Among 10 crystals of four elements, one with a mean nearest-neighbour distance of 2.4418 Å is wanted, to within 0.0400 Å. The mean nearest-neighbour distance is obtained for each candidate in turn with LDA, using CP2K 2026.2. For every candidate, the mean atomic mass is known in advance:

```
candidate,mean atomic mass (u)
AlGaCu2O4 (P-3m1),36
GeBiSb3Te7 (P3m1),128
ScInCu2O4 (C2/m),44
Cd2SnPb2S5 (R3m),92
Al8Ni6CuAg (Cmmm),46
Cd4TeSeS2 (Pmmm),90
CdHgTeSe (P4/mmm),130
Al2Ga3AsN4 (R3m),39
Y2Sc2InN5 (C2/m),45
YAl2GaN4 (C2/m),34
```

In earlier results for crystals of four elements, a larger mean nearest-neighbour distance was mostly found where the mean atomic mass was higher. This relation, limited to crystals of four elements, is used to select candidates.

First, Y2Sc2InN5 is calculated, giving a mean nearest-neighbour distance of 2.2641 Å. That falls short, so the next candidate is Al8Ni6CuAg, with a higher mean atomic mass of 46 u. The calculation gives 2.4629 Å. This is the crystal sought, as its value is close enough to 2.4418 Å.